**A survey of crystals that contain sodium for a chosen elastic constant C44**

To find which of 12 crystals that contain sodium reaches an elastic constant C44 of 21.3 GPa within 5.0 GPa, the candidates are calculated one after another with SevenNet 0.13.0 at the SevenNet-l3i5 level.

For each of the candidates, the volume per atom has already been calculated in earlier work, and these values are collected in the table below.

| candidate | structure | volume per atom (Å³) |
|---|---|---|
| NaNb4O5F | P4/mmm | 13.45 |
| NaLiS2 | P6_3/mmc | 19.52 |
| Ba6Na2BiSbO12 | R-3 | 17.65 |
| KNaTa2O6 | P4/mmm | 12.86 |
| NaLaSi2O6 | P4/mmm | 9.82 |
| NaLiTa2O6 | R32 | 11.63 |
| Na2TaNbO6 | R-3 | 12.31 |
| Na6Se2ClO8F | Fm-3m | 16.07 |
| Na3Ta2NbO9 | P-3m1 | 12.72 |
| Na2TaNbO6 | Fm-3m | 12.76 |
| NaLaIrO4 | I4mm | 13.73 |
| Na2Ca6BiSbO12 | R-3 | 13.94 |

Earlier results for crystals that contain sodium point to a common trend: where the volume per atom is larger, the elastic constant C44 is mostly lower. This relation guided the choice of candidates.

The first calculation, for NaLiTa2O6, returns 75.6 GPa. Too high a result leads next to Na2Ca6BiSbO12, whose volume per atom of 13.94 Å³ is larger, and the calculation gives 49.3 GPa. Joining the last two results by a straight line suggests a volume per atom near 16.40 Å³. The nearest remaining candidate is Na6Se2ClO8F, with 16.07 Å³, for which the result is 22.1 GPa. This value matches the target of 21.3 GPa within the tolerance, so this crystal is the one sought.